I want the pressure at which NaBi (P4/mmm) has a Fermi velocity of 10.93 ×10⁵ m/s, to within 0.02 ×10⁵ m/s. The runs are PBE calculations in FLEUR MaX-R8.1. Before these calculations I had relaxed all crystal structures with PBEsol. My calculations are restricted to 0, 0.5, 1 and 1.5 GPa, so the answer has to come from those runs.

I start at 0.5 GPa, which gives 10.79 ×10⁵ m/s. Too low, and the direction is unknown after one run. Second run at 0 GPa: 10.62 ×10⁵ m/s.

A straight line through the last two runs reaches the target at about 0.91 GPa. The nearest available setting is 1 GPa, which gives 10.94 ×10⁵ m/s. That is inside the tolerance, and I need no further runs.